For GeC (P3m1), the pressure that gives a volume per atom of 11.0 Å³, within 0.1 Å³, is sought here with r2SCAN in GPAW. Calculations can be carried out only at the following settings: 0, 5, 10 and 20 GPa.

At 0 GPa, the first run gives 12.0 Å³. Physically, pressure lowers the volume per atom. The value so far being too high, the next run uses 10 GPa and produces 11.4 Å³. Using a straight line through the last two runs, the estimate is about 16.7 GPa. The nearest setting, 20 GPa, yields 11.0 Å³. This is within the tolerance of the target, and the search ends.